Goal: a transverse speed of sound of 5.30 km/s, to within 0.10 km/s. The candidates are 12 crystals of space group I-4. PET-OMat-S calculations in UPET are run for one at a time.

The mean atomic mass of each candidate is already known:

| candidate | mean atomic mass (u) |
|---|---|
| LiAl2AgTe4 | 84.90 |
| MnCuAgSnSe4 | 82.62 |
| GaInCdSiAs4 | 78.09 |
| MgCdGe2As4 | 72.71 |
| Si9C | 26.48 |
| HfSi4GeN8 | 33.97 |
| Zn2CdHgTe4 | 119.27 |
| AlGa4As5 | 68.05 |
| ZrSi4GeN8 | 27.73 |
| Si9Pb | 46.00 |
| VCu4O4 | 41.01 |
| TiSi4GeN8 | 24.64 |

Earlier results for crystals of space group I-4 show a trend. Those with a higher mean atomic mass mostly have a lower transverse speed of sound. This guides the choice. For TiSi4GeN8, the first candidate, the calculation gives 5.41 km/s. The value is above the target. Next is Si9C, with a higher mean atomic mass of 26.48 u. It gives 5.27 km/s. That is close enough to 5.30 km/s. The search ends after two runs.